# Target electron affinity: candidates among films that contain aluminium

We search 13 films that contain aluminium for an electron affinity of 3.66 eV, allowing 0.03 eV. The electron affinity of each candidate is computed separately with PBE+D4 in CP2K. Structures used here come from earlier relaxations with PBEsol.

Known values of the band gap, from earlier calculations, are as follows:

```
candidate,crystal structure,film,band gap (eV)
GaAl3N4(11-20),P3m1,7.8 Å,2.479
Al2InAs2P(010),Cm,8.1 Å,1.272
Al5As3P2(100),Imm2,4.0 Å,2.110
Al2In3As4N(010),R3m,4.0 Å,1.685
AlBiO3(11-20),R3c,8.0 Å,2.131
GaAlN2(11-20),R3m,9.4 Å,2.085
AlGa4As5(100),I-4,13.5 Å,0.841
Al3Ga2SbAs4(11-20),R3m,4.1 Å,1.667
AlInTeC(11-20),R3m,7.1 Å,0.446
AlCuTe2(110),I-42d,4.2 Å,1.778
AlGa3Sb4(010),Cm,10.8 Å,0.491
InAlN2(11-20),P3m1,5.0 Å,0.763
AlSb(110),zinc blende,13.1 Å,0.651
```

Among films that contain aluminium, a larger band gap has mostly gone with a smaller electron affinity in earlier results, and the search uses this as a guide.

1. The first result, for GaAl3N4(11-20), is 3.22 eV.
2. The value is short of the target, so we pick Al3Ga2SbAs4(11-20), whose band gap is smaller at 1.667 eV. The calculation gives 3.74 eV.
3. A linear estimate from the last two results gives a band gap of about 1.792 eV. The closest remaining candidate is AlCuTe2(110), at 1.778 eV, which yields 3.66 eV.

This is within the tolerance, so this crystal is the one sought.